Films with (11-20) faces with a target ionisation energy: a computational search

To identify which of 9 films with (11-20) faces has an ionisation energy of 4.56 eV within 0.07 eV, we compute the ionisation energy of individual candidates sequentially with PBE in Quantum ESPRESSO. Previously calculated values of the band gap are available for all candidates and are reported in the table that follows.

```
candidate           crystal structure              film  band gap (eV)
AlWN2(11-20)                     P3m1             6.0 Å           0.34
BaCd2Sb2(11-20)                 P-3m1             9.7 Å           0.66
Mg2ZnCdO4(11-20)                 P3m1             5.0 Å           1.76
In5SbAsP3(11-20)                  R3m             8.7 Å           0.94
Si3Sn(11-20)                      R3m  12.2 Å, H-capped           0.91
BaSrF4(11-20)                    R-3m             6.4 Å           5.16
LuYO3(11-20)                    P-3m1             7.2 Å           2.68
AlGaPN(11-20)                    P3m1             7.1 Å           1.07
AlGa3Sb2As2(11-20)               P3m1             6.3 Å           0.50
```

For films with (11-20) faces, prior data suggest that the band gap and the ionisation energy rise together: a larger band gap mostly coincides with a higher ionisation energy. This relation is used to guide the search. We begin with Mg2ZnCdO4(11-20), for which the ionisation energy comes out as 5.62 eV. With the result too high, AlWN2(11-20) is selected for its smaller band gap (0.34 eV). Its calculated value is 3.83 eV. A linear estimate from the two most recent results suggests a band gap of approximately 0.92 eV. The nearest remaining candidate is Si3Sn(11-20), with 0.91 eV, which yields 4.55 eV. Its result meets the target of 4.56 eV, so this is the crystal that was looked for.